Candidate search by band gap across crystals that contain lithium

Target: a band gap of 4.884 eV, within 0.300 eV, among 16 crystals that contain lithium. Each candidate is calculated in turn with G0W0@LDA in ABINIT. Prior to the calculations, each structure was relaxed with PBEsol.

Already available for all candidates is the mean atomic mass, shown below.

| candidate | structure | mean atomic mass (u) |
|---|---|---|
| Li3Bi | Fm-3m | 57 |
| LiZnN | half-Heusler | 29 |
| BaLiAs | P-6m2 | 73 |
| LiNbO3 | R3m | 30 |
| LiCl | wurtzite | 21 |
| RbLiS | P4/nmm | 41 |
| Li4SO | P-43m | 13 |
| Li2O | Pn-3m | 10 |
| LiCu3O2 | R-3m | 38 |
| LiCuO2 | C2/m | 26 |
| LiI | rock salt | 67 |
| Li2CuSb | F-43m | 50 |
| LiBr | rock salt | 43 |
| BaLiBi | P-6m2 | 118 |
| LiCl | rock salt | 21 |
| LiZnAs | half-Heusler | 49 |

For crystals that contain lithium, earlier results link a higher mean atomic mass to a smaller band gap in most cases. The choice of candidates follows that trend.

First up is Li4SO, at 4.530 eV. Since the result falls short, Li2O is chosen for its lower mean atomic mass of 10 u. Result: 4.754 eV. The crystal meets the requirement, so no further candidates are checked. Total: two runs.